### A search through crystals of space group R3m for a wanted value of band gap

Calculations with LDA in VASP, one candidate at a time, are used to find which of 13 crystals of space group R3m has a band gap of 0.775 eV, within 0.030 eV. Before these calculations, the structures were relaxed with a different method, rVV10.

The table below lists the candidates with their mean atomic mass, which is already known.

```
candidate     mean atomic mass (u)
GeBi2Te2Se2                 129.10
Ge4SnTe4S                    95.17
GeSnBi2Sb2S8                 79.24
MoSe2                        84.63
MgSiTe3                      87.04
AuBiPCl                     118.09
GeSb2Te2S2                   90.78
Au2Bi2PNCl2                 115.97
TiCdSnTe4                   112.77
Ge4PbTe4S                   104.02
GeSb2Te2Se2                 104.18
SnPbTeSe2                   122.29
AuBiNCl                     113.85
```

We can be guided by a trend seen before in crystals of space group R3m: those with a higher mean atomic mass mostly have a smaller band gap. We start with Ge4SnTe4S. The calculation gives 0.578 eV. This is too low, so we turn to a crystal with a lower mean atomic mass: MoSe2, with 84.63 u. It gives 0.794 eV. The result fits the target of 0.775 eV, so this is the crystal we wanted. In all, the search took two runs.